Using rSCAN in VASP, we will search for the pressure at which the band gap of CaZn2P2 (P-3m1) comes to 0.87 eV, allowing a deviation of 0.01 eV. These calculations start from structures that had already been relaxed with PBEsol. For this question, the allowed settings are 0, 5, 10 and 20 GPa. A run at any other setting is not possible.

The first calculation, at 0 GPa, gives 1.10 eV.

Because we started at an extreme setting and the result was too high, there is only one direction left to go. Next comes 5 GPa, which gives 1.03 eV.

Next, we draw a straight line through the last two points. It meets the target near 16.4 GPa, so we run at 20 GPa, the closest setting, and get 0.87 eV.

That is within the tolerance of the target, so the search is finished.

Below, each run from the steps above appears once, in the same order as in the text.

\begin{tabular}{lr}
\hline
pressure (GPa) & band gap (eV) \\
\hline
0 & 1.10 \\
5 & 1.03 \\
20 & 0.87 \\
\hline
\end{tabular}